Among 11 crystals that contain antimony, which one reaches a mean nearest-neighbour distance of 2.661 Å within 0.030 Å? r2SCAN calculations in VASP 6.6.1 test one candidate at a time. Known values of the mean atomic mass for all candidates:

```
candidate     structure  mean atomic mass (u)
Al4GaSb2AsP2         C2                 55.80
Ge2BiSb3Te8        C222                124.31
In3Sb2P            P3m1                103.16
Al2In3Sb4As        Imm2                 96.04
Al2InBSb4          P3m1                 83.33
B3SbP2           Cmc2_1                 36.02
Sn2SbCl           P-6m2                 98.66
In3SbAsP           Imm2                 95.35
TlSb2            P6/mmm                149.30
AlGa2In3Sb6        P31m                103.45
MgSb2C2           P-3m1                 58.37
```

For crystals that contain antimony, earlier results link a higher mean atomic mass to a larger mean nearest-neighbour distance in most cases. The choice of the next candidate follows this trend.

The first candidate is AlGa2In3Sb6, with a mean nearest-neighbour distance of 2.710 Å.

The value is too high. With a lower mean atomic mass of 98.66 u, Sn2SbCl is next and gives 3.103 Å.

The result for Sn2SbCl moved away from the target, against the rule of thumb, so the mean atomic mass is not all that counts. To lower the result, a crystal with a lower mean atomic mass is taken: MgSb2C2 (58.37 u). Its result is 2.271 Å.

A linear estimate from the last two results points to a mean atomic mass of about 77.26 u. The closest remaining candidate is Al2InBSb4, at 83.33 u, which gives 2.563 Å.

A straight line through the last two results puts the target at a mean atomic mass of about 91.71 u. Of the crystals left, In3SbAsP comes nearest (95.35 u) and gives 2.652 Å.

The result lies within the tolerance, so this crystal is the one sought. The search took five runs.